**Crystals of space group P-6m2: screening by formation energy**

The question here is which of the 13 crystals of space group P-6m2 comes to a formation energy of -0.5646 eV/atom, to within 0.1000 eV/atom. Calculations are done one candidate at a time, with MS2 in GPAW. The candidates and their previously known mean atomic mass are listed here.

```
candidate  mean atomic mass (u)
LuBe2N2Cl                  42.7
SiSn                       73.4
NaSrCO3F                   27.1
Y2ScAlO6                   34.6
BaScGeH                    64.0
BaLiAs                     73.1
BaAuAs                    136.4
RbSrCO3F                   36.0
BaCuAs                     91.9
Li3BrCl2                   28.6
LaBe2N2Cl                  36.7
Ag3BrCl2                   79.1
SiGe                       50.4
```

Among crystals of space group P-6m2, a higher mean atomic mass has mostly gone with a higher formation energy in earlier results. The search used this as a guide.

LuBe2N2Cl is calculated first and gives -1.0858 eV/atom. The value is below the target, so BaScGeH is chosen for its higher mean atomic mass of 64.0 u. Its result is -0.6067 eV/atom. As this is close enough to the target of -0.5646 eV/atom, no further crystals were examined.